We search 9 crystals that contain aluminium for a minimum direct gap of 1.54 eV, within 0.08 eV, calculating one candidate at a time with r2SCAN in GPAW 26.7.0. Structural relaxation was done separately, with PBE, before these calculations. The mean atomic mass of each candidate is already known and is listed below.

```json
[
  {"candidate": "Al3GaIn2N6 (P31m)", "mean atomic mass (u)": 39},
  {"candidate": "La2ScAlO6 (P4/mmm)", "mean atomic mass (u)": 45},
  {"candidate": "Al3BiSb2 (I-4m2)", "mean atomic mass (u)": 89},
  {"candidate": "Al2GaInN4 (P3m1)", "mean atomic mass (u)": 37},
  {"candidate": "AlAgSi2N4 (I-4)", "mean atomic mass (u)": 31},
  {"candidate": "AlCuTe2 (I-42d)", "mean atomic mass (u)": 86},
  {"candidate": "AlAgTe2 (I-42d)", "mean atomic mass (u)": 98},
  {"candidate": "YAl3O6 (C2/m)", "mean atomic mass (u)": 27},
  {"candidate": "Al2Ga3InP6 (Pm)", "mean atomic mass (u)": 47}
]
```

Since earlier results for crystals that contain aluminium mostly pair a higher mean atomic mass with a smaller minimum direct gap, the candidates are chosen accordingly. The first candidate is YAl3O6, with a minimum direct gap of 5.18 eV. This is too high, so a crystal with a higher mean atomic mass is next: AlAgTe2, with a mean atomic mass of 98 u. It gives 1.54 eV. With a result inside the tolerance, this is the crystal sought, found after two runs.